## Search among crystals that contain platinum for a chosen bulk modulus

The question here is which of 9 crystals that contain platinum has a bulk modulus of 173.56 GPa, within 3.00 GPa. The bulk modulus was calculated with LDA in VASP 6.6.1, for one candidate at a time. Earlier calculations give the formation energy of every candidate. These values are collected in the table below.

| candidate | structure | formation energy (eV/atom) |
|---|---|---|
| ZrPtGe | half-Heusler | −1.05 |
| AuPt | R-3m | 0.03 |
| PtMoSi | half-Heusler | 0.05 |
| HfPtGe | half-Heusler | −1.01 |
| AuPt | CsCl type | 0.12 |
| TiPtGe | half-Heusler | −0.91 |
| Ba2Pt3O8 | R-3m | −1.60 |
| LiPt7 | Fm-3m | −0.26 |
| Ni2PdPtSi2 | P3m1 | −0.54 |

The choice is guided by earlier results for crystals that contain platinum: those with a higher formation energy mostly also have a higher bulk modulus.

We started with AuPt (R-3m), which gives 247.97 GPa. This is above the target, so we turned to TiPtGe, whose formation energy of −0.91 eV/atom is lower. Its result is 178.08 GPa. From the last two results, a straight line suggests a formation energy of about −0.97 eV/atom. The nearest candidate still available is HfPtGe, with −1.01 eV/atom, and its result is 175.04 GPa. With 175.04 GPa, the result for HfPtGe is within the tolerance, and the search ends after three runs.